Searching crystals that contain cobalt for a target density

Which of 12 crystals that contain cobalt has a density of 4.920 g/cm³, within 0.200 g/cm³? The density is calculated with PBEsol in VASP, one candidate at a time.

The mean atomic mass of each candidate is already known and is listed below.

| candidate | structure | mean atomic mass (u) |
|---|---|---|
| CoNi3Si8 | C2/m | 38.3 |
| Mn4Co2SiGe | P-4m2 | 54.8 |
| Hf3Co2RuB3 | Amm2 | 87.4 |
| Co5Ni4 | I4/mmm | 58.8 |
| Al5CoIr | Cm | 55.2 |
| DyGa5Co | P4/mmm | 81.4 |
| Co2NiIr | P-6m2 | 92.2 |
| CoPdPt2Si4 | Pm | 83.5 |
| Zn4CdCoAu2 | R-3m | 103.4 |
| MnFe3Co4P4 | Pm | 48.5 |
| Lu4CoNiPt2Sb4 | R3m | 141.2 |
| CoNi2Cu | R-3m | 60.0 |

Among crystals that contain cobalt, a higher mean atomic mass has mostly gone with a higher density in earlier results, and the search uses this as a guide.

The search starts with CoNi2Cu, which gives a density of 9.397 g/cm³. With the value too high, a candidate with a lower mean atomic mass follows. MnFe3Co4P4, whose mean atomic mass is 48.5 u, gives 7.633 g/cm³. This is above the target, and CoNi3Si8 is chosen next for its lower mean atomic mass of 38.3 u. It yields 4.973 g/cm³. This matches the target of 4.920 g/cm³, so the search stops with this crystal.